The aim is to find the pressure at which the volume per atom of BSbP2 (P3m1) reaches 17.847 Å³ within 0.100 Å³. Each run uses rev-vdW-DF2 in VASP. Only the settings 0, 1.5, 3 and 4.5 GPa are available for calculation.

The first run, at 1.5 GPa, gives 18.988 Å³. The last result was too high. The relevant physical fact is that pressure lowers the volume per atom. Accordingly, 4.5 GPa was chosen next. This run gave 17.820 Å³. The target is met within the tolerance. The search ends with this run.